The task is to find the biaxial strain in the (001) plane that brings the maximum zone-centre phonon frequency without LO shift of GeSnO2 (P4/nmm) to 508.77 cm⁻¹ within 2.00 cm⁻¹. To this end, calculations were performed with r2SCAN+rVV10 in VASP. The runs are restricted to 0, +1.5, +3 and +4.5 %, and no other settings are available.

The initial run was made at 0 % and produced 556.44 cm⁻¹. The first run used the setting at one end of the range, and its value came out too high. That leaves only the settings on one side, so +1.5 % is tried next. It gives 541.11 cm⁻¹.

A straight line through the last two runs reaches the target at about +4.7 %. The nearest available setting is +4.5 %, which gave 510.04 cm⁻¹. This lies within the tolerance of the target, and the search is concluded after three runs.